At which biaxial strain in the (001) plane does the in-plane stress of Si5GeSnC5 (Pm) come to 4.5 GPa, within 0.6 GPa? This is determined by calculations with PBE+D3(BJ) in CP2K. The search is confined to -2, -1, +1 and +2 %, since runs are possible at these settings only.

A first run at +1 % gives a value of 3.3 GPa. Status: the value is too low. It is known that more stretching needs more tensile stress. Setting +2 % lies on the side this indicates, and its result is 6.5 GPa. Between +1 % and +2 % there is no further setting to try, and the target of 4.5 GPa sits between their results without either being close enough. The nearest value is 3.3 GPa, from +1 %. Interpolation between the two points puts the target at about +1.4 %.